Screening crystals that contain germanium for a target Sommerfeld coefficient

The question is which of 11 crystals that contain germanium has a Sommerfeld coefficient of 3.6 mJ/(K²·mol of atoms), within 0.1 mJ/(K²·mol of atoms). The Sommerfeld coefficient is calculated with PBEsol+DMFT in w2dynamics, one candidate at a time. The crystal structures were relaxed beforehand with r2SCAN, not with the method used for these values. The calculations assume a paramagnet at 600 K. The quasiparticle mass enhancement of every candidate is available from previous calculations, listed below.

```
candidate   structure  mass enhancement
Ti2Pd3WGe3       Amm2              1.17
TaVGe          I4/mmm              1.83
NiPdGe2        P2_1/m              1.12
TiCoSiGe       Pmn2_1              1.24
CoGe            P2_13              1.37
TiCoGe          P-62m              1.42
NiIrGe2        Pmc2_1              1.08
ZrFe6Ge4         R-3m              3.84
TiNiSiGe       Pmn2_1              1.14
TiTaSi3Ge          C2              1.05
NiGe2        fluorite              1.10
```

Earlier results for crystals that contain germanium show that those with a larger quasiparticle mass enhancement mostly have a larger Sommerfeld coefficient. That is a useful guide when choosing the next candidate.

I started with NiGe2, which gives 0.9 mJ/(K²·mol of atoms). The result is below the target, so I moved to a crystal with a larger quasiparticle mass enhancement, namely TiCoGe (1.42). That gives 2.8 mJ/(K²·mol of atoms). That is too low, so the next candidate should have a larger quasiparticle mass enhancement: TaVGe, with 1.83. It gives 3.6 mJ/(K²·mol of atoms). So this crystal is the one, found after three runs.